# Density of W3MoO12 (P4) as a function of strain along [001] under uniaxial stress

For W3MoO12 (P4), the strain along [001] under uniaxial stress is varied until the density is within 0.006 g/cm³ of 6.265 g/cm³. All runs use PBE in VASP. Runs exist for -3, -2, -1 and 0 % only. Other settings are not covered.

Run 1: 0 %, result 6.145 g/cm³. Value so far: too low. Physically, stretching a crystal usually lowers its density. The search therefore moves to −1 %, with the result 6.186 g/cm³.

From the last two points, a straight line predicts the target at about −2.9 %. Running at −3 %, the nearest available value, gives 6.265 g/cm³. The result matches 6.265 g/cm³ within the tolerance. The search ends after three runs.